The goal is a mean nearest-neighbour distance of 1.9760 Å for Ge3Sn3N8 (Imm2), within 0.0050 Å. We vary the share of Ge replaced by Si and calculate each setting with SevenNet-l3i5+D3(BJ) in SevenNet 0.13.0. We pick the answer from 0, 33.3, 66.7 and 100 %, because those are the only settings we can run.

The first run, at 100 %, gives 1.9106 Å. We begin at the edge of the range and get a value that is too low. This leaves one direction open, so we continue with 66.7 % and obtain 1.9222 Å. Since the last step helps but is too small, we go on to 33.3 % and obtain 1.9745 Å. This meets the target of 1.9760 Å within the tolerance, which ends the search after three runs.